To find a crystal with a density of 6.4 g/cm³, within 0.2 g/cm³, candidates from a set of 14 crystals of four elements are calculated one by one. The calculations use rVV10 in VASP.

The following table shows the mean atomic mass of all candidates, known in advance.

| candidate | structure | mean atomic mass (u) |
|---|---|---|
| Cd4TeSeS2 | P4mm | 90.0 |
| NbPt3Se4S4 | P2/m | 93.5 |
| WSnSe2S2 | P3m1 | 87.4 |
| H4CSN2 | P-42_1m | 9.5 |
| TiSnSeS3 | P3m1 | 57.0 |
| VSnAs2Cl2 | P2/m | 65.1 |
| ZrGeSnC | R3m | 73.6 |
| In2GeSb2Te7 | P3m1 | 119.9 |
| AlBSeC | P3m1 | 32.2 |
| WSnSe2S2 | P-6m2 | 87.4 |
| H2SeC4N | P2_1/c | 17.9 |
| WMoTe3S | P3m1 | 115.8 |
| ScZnGaO4 | R3m | 34.9 |
| CuIrWMo | Pmm2 | 133.9 |

Earlier results for crystals of four elements show that those with a higher mean atomic mass mostly have a higher density. This guides the choice of candidates.

H4CSN2 is calculated first, with a result of 1.3 g/cm³. Too low, so the next choice is ZrGeSnC, whose mean atomic mass is higher (73.6 u). The result is 5.5 g/cm³. To bring the result up, the search picks a crystal with a higher mean atomic mass: WSnSe2S2 (P3m1) (87.4 u). It gives 6.4 g/cm³. This is the crystal that was looked for, found after three runs.